For VO2 (rutile), which biaxial strain in the (100) plane gives a strain normal to the plane of −1.0 %, to within 0.2 %? Calculations with PBEsol, run in VASP, will tell us. The set of available settings is limited to -1.6, -0.8, +0.8 and +1.6 %.

At −0.8 %, the first calculation gives 1.0 %. The value so far is too high. Since a crystal that is stretched in a plane usually gets thinner across it, the next setting should be +1.6 %, which gives −2.0 %. A straight line through the last two runs reaches the target at about +0.80 %. The nearest available setting is +0.8 %, which gives −1.0 %. The target of −1.0 % is met within the tolerance, and the search ends here.